Screening crystals that contain tellurium for a wanted band gap

We look among 16 crystals that contain tellurium for a band gap of 1.775 eV within 0.100 eV, calculating one candidate after another with HSE06 in VASP. All structures had been relaxed with PBEsol first. The table gives the known mean atomic mass for every candidate.

```
candidate,mean atomic mass (u)
GeSb2Te2Se2 (I-4m2),104
Cd3HgTe3S (Cm),119
MnZn3Te3Se (Amm2),89
Mg2TeS (R3m),52
NaCuHgTe2 (P-4m2),108
NaAgTe (P4/nmm),86
NaLiHgTe2 (P-4m2),97
MnTe (I-4m2),91
Bi5As3Te6 (Pm),145
HgTe4S (Pmmn),124
Zn3CdTe4 (Pm),102
Li2HgSiTeSe3 (Cm),76
Mg6TeSe4S (P3m1),52
LiAl2AgTe4 (I-4),85
Zn3Te2Se (P-3m1),88
NbTe4 (P4/mcc),121
```

Guide: for crystals that contain tellurium, earlier results show a smaller band gap mostly where the mean atomic mass is higher.

First: NaCuHgTe2, giving 0.568 eV.

Too low. Next is Li2HgSiTeSe3, whose mean atomic mass is lower (76 u). Result: 1.831 eV.

This matches 1.775 eV within the tolerance, so this crystal is the one looked for.